The question is which biaxial strain in the (001) plane brings the strain normal to the plane of SiGeO4 (P2_1) to 0.16 %, within 0.01 %. Calculations with PBEsol in VASP answer it. The available settings are -1.6, -0.8, +0.8 and +1.6 %. No others can be run.

First setting: −0.8 %. Result: 0.06 %. So far the result is too low. Since a crystal that is stretched in a plane usually gets thinner across it, the next setting is −1.6 %. It gave 0.16 %. The result lies within the tolerance. No further runs are needed.